I look for the pressure at which the lattice parameter a of Cd2GeSnO6 (R3) comes to 5.408 Å, within 0.005 Å, using PET-OMAD-S in UPET. The available settings are 0, 4, 8, 12 and 16 GPa, and I have no runs between them.

The run at 8 GPa comes first and gives 5.364 Å. So far the result is too low, and pressure usually shortens the lattice parameters. I therefore tried 0 GPa next and got 5.411 Å. That is close enough to the target of 5.408 Å, and the search ends here. Between the runs, interpolation gives about 0.51 GPa for exactly 5.408 Å.